Among 11 crystals of four elements, one is sought whose mean nearest-neighbour distance lies within 0.020 Å of 2.628 Å. Each candidate is calculated in turn with r2SCAN in the unnamed code.

Already available for all candidates is the mean atomic mass, tabulated below.

| candidate | mean atomic mass (u) |
|---|---|
| Zn2Sn2As3P (C2) | 77.99 |
| BaYSe2F (P4/mmm) | 80.64 |
| Ni2CuAu3Sn2 (Amm2) | 126.16 |
| Ni3PtSi2Ge2 (Pm) | 71.57 |
| Zr3Ta2MoC6 (P3m1) | 66.97 |
| Li5MoP2N (P4/mmm) | 22.96 |
| Sr2TiMoO6 (Fm-3m) | 41.51 |
| ZnHg3Te2Se2 (Cm) | 135.04 |
| Ti2Pd3WGe3 (Amm2) | 90.75 |
| Sr3Cu2PbO6 (C2) | 57.76 |
| RbNbWO6 (Imma) | 50.91 |

Earlier results for crystals of four elements show that those with a higher mean atomic mass mostly have a larger mean nearest-neighbour distance. This guides the choice of candidates.

The search starts with Sr2TiMoO6, which gives 2.131 Å. The result falls short of the target. The next candidate therefore has a higher mean atomic mass: Ni2CuAu3Sn2 (126.16 u), which gives 2.589 Å. Linear estimate from the last two results: a mean atomic mass of about 133.37 u. The closest candidate left is ZnHg3Te2Se2, at 135.04 u, which gives 2.630 Å. The result matches the target of 2.628 Å, so this crystal is the one looked for, found after three runs.